HfSiC2 (R3m), volume per atom. Want 12.760 Å³, within 0.050 Å³. Will scan biaxial strain in the (0001) plane. SevenNet-l3i5+D3(BJ) calculations in SevenNet. We can compute at -3, -1.5, 0, +1.5 and +3 % and at no other settings.

First run at 0 %: 13.054 Å³. −3 % is next, because stretching a crystal usually gives it more volume and the value so far is too high. It gives 12.488 Å³.

A line through the last two points hits the target near −1.6 %. Closest option is −1.5 %. Got 12.772 Å³. That is within the tolerance. We stop here.